The question is at what biaxial strain in its plane the mean nearest-neighbour distance of ZrHfTiSe6 (single layer) reaches 2.629 Å, to within 0.001 Å. It is answered by calculations with CHGNet 0.3.0 in the chgnet package. Worth bearing in mind that runs are limited to -0.75, 0, +0.75 and +1.5 %.

A first calculation at 0 % comes out at 2.624 Å.

Because stretching a crystal usually moves its atoms apart, and the current value is too low, +1.5 % is the setting to try next. It gives 2.629 Å. Inside the tolerance, so no further runs are needed. Two runs in all.